Using PBE in VASP, runs at several settings of the biaxial strain in the (001) plane are made until the density of Al3GaB2As6 (Cm) lies within 0.01 g/cm³ of 4.37 g/cm³. The available settings are limited to -1.5, -1, -0.5 and 0 %.

We start at −0.5 %, which gives 4.32 g/cm³. Given that stretching a crystal usually lowers its density and that the present value is too low, the next run uses −1.5 %. Its result is 4.38 g/cm³. The target value 4.37 g/cm³ is reached within the tolerance, which ends the search.